Adjusting the biaxial strain in the (0001) plane to set the volume per atom of Ta2NbMoP4 (P3m1)

Calculations at the AM05 level in VASP were used to locate the biaxial strain in the (0001) plane at which Ta2NbMoP4 (P3m1) attains a volume per atom of 15.32 Å³, to within 0.04 Å³. Runs can be carried out only at 0, +1.5, +3 and +4.5 %, with no intermediate settings.

The search starts at +4.5 % with a result of 15.90 Å³. So far the value is too high. It is known that stretching a crystal usually gives it more volume, and the search therefore continues with +1.5 %, for which we obtain 15.33 Å³. This value is within the tolerance, so the search ends after two runs.